Finding the biaxial strain in the (010) plane that gives TiTaAl6 (Cmmm) a chosen volume per atom

The aim is to find the biaxial strain in the (010) plane that brings the volume per atom of TiTaAl6 (Cmmm) to 16.3 Å³ within 0.1 Å³. We calculate this with PET-OMAD-S in UPET 0.3.1. We compute this quantity only at -3, -1.5, 0, +1.5 and +3 %.

The search begins at 0 %, which yields 15.6 Å³. Because stretching a crystal usually gives it more volume and the present value is too low, we choose +3 % as the next setting. It gives 16.3 Å³. The value at +3 %, 16.3 Å³, satisfies the target, so we stop after two runs.